# Dependence of the band gap of BeSnS2 (Cm) on number of layers

The target is a band gap of 1.654 eV for BeSnS2 (Cm), to within 0.020 eV. The setting varied is number of layers, and each run uses PBE+D3 in GPAW. Structural relaxation preceded these calculations and was done with PBE+D3(BJ). The data cover the settings 1, 2, 3 and 4 layers and no others.

A first calculation at 2 layers returns 1.572 eV. Too low, and with only one point the trend is unknown. A run at 3 layers gives 1.440 eV.

The last step went the wrong way, so the next run is on the other side, at 1 layer. It gives 1.651 eV. Here the result is close enough to 1.654 eV to fall within the tolerance, which ends the search.